**Screening crystals of space group C2 by band gap**

Question: which of these 14 crystals of space group C2 reaches a band gap of 3.20 eV, within 0.20 eV? We answer it with r2SCAN in VASP, one candidate per run. Before these calculations, the structures were relaxed with a different method, PBE.

Below is the mean atomic mass of each candidate. These values are already known.

```
candidate   mean atomic mass (u)
GaIn10Pb                     119
Nb4AsP3                       67
GeCO4                         25
TiSiO4                        23
LiTaNbAgO6                    48
Bi2AsPO8                      54
LaLuTa2O8                     67
CdSnTeSe                     109
V2FeAuO7                      42
SiSn3S8                       53
ScTaGe2Pb2                   131
GaIn10Ge                     108
NaYC2O6                       23
Si3SnS8                       38
```

Earlier results for crystals of space group C2 show a pattern. Those with a higher mean atomic mass mostly have a smaller band gap. This guides our choice.

1. The first candidate is TiSiO4. The calculation gives 4.27 eV.
2. The result is too high, so we go to a higher mean atomic mass. The next candidate is LiTaNbAgO6 (mean atomic mass 48 u). We get 2.70 eV.
3. The value is below the target. So the next crystal should have a lower mean atomic mass. Si3SnS8 has 38 u, and it gives 2.65 eV.
4. The result for Si3SnS8 moved away from the target. This goes against the rule of thumb. So the mean atomic mass is not all that counts. We continue the search. Since the result is below the target, GeCO4 is chosen next for its lower mean atomic mass of 25 u. Its result is 3.19 eV.

This matches the target of 3.20 eV. The search ends here.